**Screening of crystals of four elements for a given mean nearest-neighbour distance**

This search looks for a mean nearest-neighbour distance of 2.8802 Å, within 0.0400 Å, among 12 crystals of four elements. Each candidate is calculated in turn with LDA in CP2K.

The following table gives the known mean atomic mass for all candidates.

| candidate | structure | mean atomic mass (u) |
|---|---|---|
| GaIn4Sb4As | R-3m | 109 |
| Sc2GaInN4 | Fmmm | 41 |
| ZrTiGe2O8 | Immm | 34 |
| BiSbTeSe2 | R3m | 123 |
| Hg2Pb2Te3Se | Pm | 160 |
| Ga2In2SbAs3 | Amm2 | 89 |
| VInN2Cl2 | Cm | 44 |
| Ga2CuPSe2 | I-4m2 | 65 |
| Zn6Te4SeS | P-4m2 | 84 |
| Y2Al2GaN5 | R3m | 37 |
| Sc2Sb2Te3Se3 | Cm | 95 |
| Na2CaSnO4 | C2/m | 34 |

Among crystals of four elements, those with a higher mean atomic mass mostly have a larger mean nearest-neighbour distance, according to earlier results. The search uses this trend.

Na2CaSnO4 is calculated first. The result is 2.1683 Å. The result is too low. We therefore pick a crystal with a higher mean atomic mass: GaIn4Sb4As, at 109 u. It gives 2.8820 Å. This lies within the tolerance, so this crystal is the one looked for.